Selecting from crystals of four elements by effective hole mass

The effective hole mass should be 0.490 mₑ, within 0.030 mₑ. Candidates: 8 crystals of four elements, calculated in turn with LAK in VASP 6.6.1. Structures were relaxed beforehand with PBE.

From earlier calculations, the band gap of each candidate is known:

| candidate | structure | band gap (eV) |
|---|---|---|
| Ba2Hf2N3Cl3 | P-4m2 | 0.66 |
| AlGaInN3 | Cm | 1.90 |
| CdPbTeSe | R3m | 0.58 |
| TaPb2BiS6 | C2/m | 0.92 |
| Sc4Al2GaN7 | I4mm | 0.95 |
| AlGaSnO5 | P2/m | 2.94 |
| Y4TeSeO4 | Cmmm | 2.07 |
| LaTaSi2O8 | I-4 | 3.64 |

For crystals of four elements, earlier results link band gap and effective hole mass: where the band gap is larger, the effective hole mass is mostly larger as well. This sets the order of the search.

Starting with AlGaSnO5: 3.863 mₑ. Too high, so a crystal with a smaller band gap is next: CdPbTeSe (band gap 0.58 eV). It gives 0.494 mₑ. The result is close enough to 0.490 mₑ, and the search ends with this crystal.